## Target volume per atom of Hf2Sn2SeS7 (P1) and the corresponding biaxial strain in the (001) plane

For Hf2Sn2SeS7 (P1), the biaxial strain in the (001) plane that brings the volume per atom to 20.99 Å³ within 0.02 Å³ was sought through calculations with PET-MAD-S 1.6 in UPET 0.3.1. Calculations can be performed only at the following settings: 0, +0.5, +1 and +1.5 %.

At 0 %, the first calculation yielded 20.86 Å³.

The result up to this point was too low. This, together with the fact that stretching a crystal usually gives it more volume, led to +1 % being calculated next, and 21.12 Å³ was obtained.

By a linear estimate, the target is reached at about +0.50 %. The run at the nearest setting, +0.5 %, yielded 20.98 Å³.

The value agrees with the target of 20.99 Å³ within the tolerance, and the search was therefore stopped after three runs.